**The strain along [1-100] under uniaxial stress at which Sc3InN4 (R-3m) reaches a desired uniaxial stress**

At which strain along [1-100] under uniaxial stress does the uniaxial stress of Sc3InN4 (R-3m) reach −2.253 GPa, within 0.500 GPa? Calculations with PBE in VASP answer this. Only the settings -1.5, -0.75, +0.75 and +1.5 % are available for calculation.

The search opens at −1.5 % with a result of −5.224 GPa. So far the result is too low, and physics points the way: more stretching needs more tensile stress. The search therefore tries −0.75 % and obtains −2.567 GPa. This one is within the tolerance, and the search finishes.